This section locates, by PBE+D3(BJ) calculations in Quantum ESPRESSO 7.5, the pressure for which the minimum direct gap of B2PN (Pmm2) equals 1.147 eV within 0.010 eV. Calculations are available only at 0, 0.5, 1 and 1.5 GPa.

A first run at 1.5 GPa returns 0.942 eV. Because the first run, at the end of the range, produced a value below the target, the search continued on the only side left. The run at 0.5 GPa gave 1.071 eV. From the last two runs, a linear estimate puts the target at about -0.09 GPa. The closest available setting is 0 GPa, which gives 1.147 eV. With this, the search for 1.147 eV is complete after three runs.

For reference, the table gives all runs in the sequence in which they were performed.

| pressure (GPa) | minimum direct gap (eV) |
|---|---|
| 1.5 | 0.942 |
| 0.5 | 1.071 |
| 0 | 1.147 |